For ZrTiSiGe (Pm), we want the pressure that gives a density of 6.3 g/cm³ within 0.1 g/cm³. Calculations with PET-OMAD-S in UPET settle this. Only the settings 0, 4, 8 and 12 GPa are available for runs.

We start at 0 GPa and obtain 6.1 g/cm³. Because pressure raises the density, a value that is too low calls for 8 GPa next. This run gives 6.5 g/cm³. A straight line through the two latest results hits the target at about 4.0 GPa. The closest setting is 4 GPa, with a result of 6.3 g/cm³. This meets the target of 6.3 g/cm³ within the tolerance, so no further runs are needed. In total the search took three runs.